### Finding the biaxial strain in the (001) plane that gives SiO2 (P4_12_12) a target minimum direct gap

At what biaxial strain in the (001) plane does the minimum direct gap of SiO2 (P4_12_12) come to 5.44 eV, within 0.01 eV? To find out, we ran PBE calculations in VASP at several settings. Because runs can only be done at -1.2, 0, +1.2 and +2.4 %, the question has to be settled at one of these settings.

At +2.4 %, the first calculation yields 5.39 eV. The first run used the setting at the very end of the range, and its result came out too low. That leaves only the settings on one side of it, so the next run used 0 %, which gave 5.50 eV. Drawing a straight line through the last two results puts the target near +1.3 %, so we run at +1.2 %, the closest setting available, and get 5.45 eV. This meets the tolerance, and the search is finished.

Taken together, the calculations above make up the following sequence of runs.

\begin{tabular}{lr}
\hline
strain (\%) & minimum direct gap (eV) \\
\hline
2.4 & 5.39 \\
0 & 5.50 \\
1.2 & 5.45 \\
\hline
\end{tabular}